Which of 13 germanium-doped crystals has a substitution energy of 0.8 eV, within 0.2 eV? We calculate the substitution energy one candidate at a time with PBEsol in the unnamed plane-wave code.

Earlier calculations give the distance to the site's neighbours of each candidate, listed below.

| candidate | crystal structure | defect | mean distance to neighbours (Å) |
|---|---|---|---|
| AlN | wurtzite | Ge-doped, +2.4% biaxial strain in the (0001) plane, cell of 72 atoms | 2.03 |
| Al8Mo3 | C2/m | Ge-doped, cell of 33 atoms | 2.76 |
| Fe3Sn | P6_3/mmc | Ge-doped, cell of 24 atoms | 2.61 |
| MgCu2SiS4 | Pmn2_1 | Ge-doped, cell of 32 atoms | 2.24 |
| AlIn3B2Sb6 | C222 | Ge-doped, cell of 24 atoms | 2.14 |
| CdCN2 | R-3m | Ge-doped, cell of 64 atoms | 1.68 |
| AlAs | NiAs type | Ge-doped, cell of 48 atoms | 2.67 |
| Ti3PbO7 | P2_1/m | Ge-doped, cell of 44 atoms | 2.30 |
| LaNbO4 | I4_1/a | Ge-doped, cell of 48 atoms | 1.79 |
| LaAsO4 | I4_1/a | Ge-doped, cell of 24 atoms | 1.77 |
| Sr3SiO | Pnma | Ge-doped, cell of 40 atoms | 3.34 |
| Ta2O5 | C2/c | Ge-doped, cell of 28 atoms | 1.92 |
| Th4AsP3 | Im-3m | Ge-doped, cell of 32 atoms | 3.05 |

For germanium-doped crystals, earlier results suggest a simple guide: a larger distance to the site's neighbours usually comes with a lower substitution energy. Our first calculation is for Ge-doped Ti3PbO7, and it gives a substitution energy of 0.4 eV. Too low. We move to Ge-doped MgCu2SiS4, whose distance to the site's neighbours is smaller at 2.24 Å, and get 0.9 eV. This crystal is the one we were looking for, and the search stops here.